For MgAl5 (C2/m), the aim is to find the thickness of a film with (010) faces at which the mean nearest-neighbour distance comes to 2.7561 Å within 0.0030 Å. Calculations with PBEsol, carried out in the unnamed code, settle the matter. Only the settings 4.4, 5.8, 7.3 and 8.8 Å are open to calculation, which means that the value in question has to be located within this fixed set.

The first run, at 5.8 Å, gives 2.8078 Å. This is too high, and since a single run does not show which way to go, a second run is made at 7.3 Å. It gives 2.7900 Å. The last step went the right way but not far enough, so the next run goes further, to 8.8 Å. It gives 2.7580 Å. The result falls within the tolerance of the target, and the search is complete after three runs.